The exercise asked which of 14 crystals that contain tantalum had a mean nearest-neighbour distance of 2.8449 Å, within 0.0400 Å. The mean nearest-neighbour distance was calculated with SevenNet-0 in SevenNet, one candidate at a time.

The table below listed the candidates with their mean atomic mass, which was known before the search began.

\begin{tabular}{lrr}
\hline
candidate & structure & mean atomic mass (u) \\
\hline
Ta6Mo & C2/m & 168.81 \\
YTaSiGeO8 & I-4 & 41.55 \\
TaN & NiAs type & 97.48 \\
TaW2 & I4/mmm & 182.88 \\
Hf2TiTaSi4 & Pm & 87.27 \\
TaAsO5 & P4/nmm & 47.98 \\
Hf2Ti2TaN5 & R3m & 70.37 \\
Ba4TiTa2FeO12 & I4/mmm & 60.35 \\
TaWMo2P4 & Cm & 85.07 \\
LiTaO3 & P4mm & 47.18 \\
LuTaSe4 & P-4m2 & 111.97 \\
TaNbV2O10 & Pm & 38.27 \\
Sc2TaNbO8 & Pmmm & 40.98 \\
LaTaPb2O6 & Amm2 & 83.03 \\
\hline
\end{tabular}

Among crystals that contain tantalum, earlier results showed that the mean nearest-neighbour distance was mostly larger where the mean atomic mass was higher. The search followed this trend.

Starting with Hf2Ti2TaN5, we found a mean nearest-neighbour distance of 2.1842 Å.

The value lay below the target, so the search moved to a higher mean atomic mass. For Ta6Mo, with 168.81 u, the calculation gave 2.8212 Å.

The result was within the tolerance of the target, which identified this crystal as the one sought.